Which of the crystals of space group R3m that contain sulfur has the desired maximum zone-centre phonon frequency without LO shift?

Among 13 crystals of space group R3m that contain sulfur, the search is for a crystal with a maximum zone-centre phonon frequency without LO shift of 356 cm⁻¹, allowing 6 cm⁻¹. Each candidate's maximum zone-centre phonon frequency without LO shift is computed in turn with rVV10 in the unnamed plane-wave code. The table below lists the candidates together with their mean nearest-neighbour distance, as obtained in earlier calculations.

| candidate | mean nearest-neighbour distance (Å) |
|---|---|
| SnBiSbS4 | 2.82 |
| In2SeS | 2.63 |
| MoTeS | 2.56 |
| TaS2 | 2.50 |
| TiS2 | 2.46 |
| InBiS3 | 2.71 |
| ReTeS | 2.54 |
| GeBiSbS4 | 2.74 |
| GeSb2Te2S2 | 2.85 |
| InS | 2.57 |
| MoS2 | 2.44 |
| GeSb2S4 | 2.69 |
| Sc2GeS4 | 2.52 |

Among crystals of space group R3m that contain sulfur, previous calculations indicate that a larger mean nearest-neighbour distance usually goes with a lower maximum zone-centre phonon frequency without LO shift. This trend informs which candidate to examine next. For GeSb2S4, the first crystal examined, the result is 278 cm⁻¹. The last result lies below the target, which points to a crystal with a smaller mean nearest-neighbour distance. ReTeS, at 2.54 Å, produces 353 cm⁻¹. With this value close to 356 cm⁻¹, the search has found its crystal after two runs.